Using GPAW 26.7.0 with PBE, effective electron mass is calculated candidate by candidate to find which of 13 crystals that contain lanthanum reaches 0.73 mₑ within 0.03 mₑ. All structures had previously been relaxed at the PBEsol level.

From earlier calculations, the minimum direct gap of every candidate is already known and is given in the following table.

| candidate | structure | minimum direct gap (eV) |
|---|---|---|
| LaLuO3 | P3m1 | 4.4 |
| LaYAl2O6 | Fm-3m | 3.2 |
| LaYO3 | P-3m1 | 4.0 |
| NaLaTi2O6 | P4/mmm | 2.2 |
| Li4LaNbN4 | P2/m | 1.0 |
| LiLaTe2O8 | I-4 | 2.2 |
| La2LuYO6 | P3m1 | 4.2 |
| LaScAl2O6 | Fm-3m | 1.8 |
| CaLa2TiO6 | P2_1/c | 3.4 |
| LaScO3 | P3m1 | 3.8 |
| LaLuAl2O6 | I-42m | 3.9 |
| LaYH6O6 | P-6 | 3.9 |
| La2YAl3O9 | Cmmm | 3.5 |

For crystals that contain lanthanum, earlier results show that a larger minimum direct gap mostly goes with a larger effective electron mass. This trend guides the choice of the next candidate.

1. The calculation for CaLa2TiO6 comes first and returns 1.75 mₑ.
2. Since the value is too high, Li4LaNbN4 is tried next, having a smaller minimum direct gap of 1.0 eV. It yields 0.53 mₑ.
3. A straight line through the last two results puts the target at a minimum direct gap of about 1.4 eV. Closest among those left is LaScAl2O6 (1.8 eV), which gives 0.75 mₑ.

With this, the crystal sought is found after three runs.